# Matching a set energy above the bulk among sheets that contain iodine

Among 16 sheets that contain iodine, the search looks for an energy above the bulk of 0.308 J/m², within 0.010 J/m². Each candidate is calculated in turn with PET-OMat-S+D3(BJ) in UPET.

Candidates and their mean nearest-neighbour distance, known from earlier calculations:

```
candidate,form,mean nearest-neighbour distance (Å)
BiSbI6,3 layers,3.04
GaCuI4,3 layers,2.75
AsI3,3 layers,2.86
NiICl,2 layers,2.53
PbI2,3 layers,3.24
CdI2,2 layers,3.00
ZrIN,2 layers,2.46
MgCdI4,single layer,2.94
NdIO,single layer,2.71
SnPbI4,2 layers,3.20
CuAgI2,single layer,2.71
ZrPI,3 layers,2.70
HfIN,2 layers,2.44
HgI2,3 layers,2.84
MgPb3I8,2 layers,3.11
BiSbSe2I2,2 layers,2.85
```

Among sheets that contain iodine, a larger mean nearest-neighbour distance has mostly gone with a lower energy above the bulk in earlier results, and the choice follows this.

For SnPbI4, the first candidate, the result is 0.188 J/m².

Below the target. A smaller mean nearest-neighbour distance is tried with MgCdI4 (2.94 Å), which gives 0.209 J/m².

The result falls short, so the search moves to a smaller mean nearest-neighbour distance: NdIO (2.71 Å) yields 0.321 J/m².

The last two results, on a straight line, call for a mean nearest-neighbour distance near 2.74 Å. GaCuI4 comes closest with 2.75 Å and gives 0.309 J/m².

With this result the search is complete: this crystal meets 0.308 J/m².